### Selection among crystals that contain potassium by mean nearest-neighbour distance

Among 15 crystals that contain potassium, one with a mean nearest-neighbour distance of 3.5036 Å is sought. The tolerance is 0.0500 Å. Calculations run one by one with VASP 6.6.1 and PBEsol.

For each candidate, the mean atomic mass is known in advance:

| candidate | structure | mean atomic mass (u) |
|---|---|---|
| K2PdF4 | I4/mmm | 37 |
| KLaSn2S6 | P4/mmm | 61 |
| KCrAs | P4/nmm | 55 |
| KLiTa2S6 | R3 | 60 |
| KAuC2N2 | R-3 | 48 |
| K2TaBiO6 | P4/mmm | 56 |
| KLiTaNbSe6 | R3 | 79 |
| KNa3Mg4Sb4 | I4mm | 58 |
| Rb3KI4 | Pm-3m | 100 |
| KPbCl3 | cubic perovskite | 71 |
| K2Te | Pnma | 69 |
| K2Na2PCl | Pmn2_1 | 32 |
| Cs3KIBrCl2 | P4/mmm | 89 |
| KLaO2 | P6_3/mmc | 53 |
| K3SeO4F | I4/mcm | 31 |

The choice of candidate follows a rule for crystals that contain potassium. In earlier results, a higher mean atomic mass mostly came with a larger mean nearest-neighbour distance.

The calculation for KPbCl3 comes first. Its mean nearest-neighbour distance is 3.0285 Å.

The target is higher. Hence Cs3KIBrCl2 is tried, whose mean atomic mass is higher at 89 u. Its value is 3.4798 Å.

This result meets the target of 3.5036 Å. The search ends with this crystal.